# Which share of Pb replaced by Ba puts the density of PbTiO3 (P4mm) where I want it

Using MACE-MPA-0 in MACE, I vary the share of Pb replaced by Ba until the density of PbTiO3 (P4mm) is 6.25 g/cm³ to within 0.04 g/cm³. The settings open to me are 0, 25, 50, 75 and 100 %, and nothing else.

First setting tried: 100 %. Result: 5.76 g/cm³.

My starting point was already at the end of the range, and the result there was too low. That leaves only one direction to go, so the next run was 75 %, which gave 6.15 g/cm³.

Right direction, not far enough. Next is 25 %, further on, which gives 6.53 g/cm³.

Target bracketed by 25 % and 75 %. Next run at 50 %, in between: 6.24 g/cm³.

Close enough to 6.25 g/cm³. Search done.

For the record, these are all the runs in the order they were made.

| share replaced (%) | density (g/cm³) |
|---|---|
| 100 | 5.76 |
| 75 | 6.15 |
| 25 | 6.53 |
| 50 | 6.24 |